The search for a specified lattice parameter a among crystals of space group I4/mmm

The task is to find, among 8 crystals of space group I4/mmm, a crystal whose lattice parameter a is 3.2322 Å, with a tolerance of 0.0300 Å. Each candidate is calculated in turn using MS-PBEl in VASP.

The mean atomic mass of each candidate is known already. The values are these:

```
candidate,mean atomic mass (u)
V2Al,42.96
V2Ga,57.20
WSi2,80.00
BaIr2B2,108.68
V2Sn,73.53
BaPt2B2,109.82
V2In,72.23
HfNi2Si2,70.41
```

Among crystals of space group I4/mmm, a higher mean atomic mass has mostly gone together with a larger lattice parameter a in earlier results, and this is used to choose among the candidates.

Starting with V2In, we obtain a lattice parameter a of 3.1949 Å. That is too low, so the next candidate is a crystal with a higher mean atomic mass: V2Sn, whose mean atomic mass is 73.53 u. It gives 3.2496 Å. This is the crystal that was sought, so the search stops after two runs.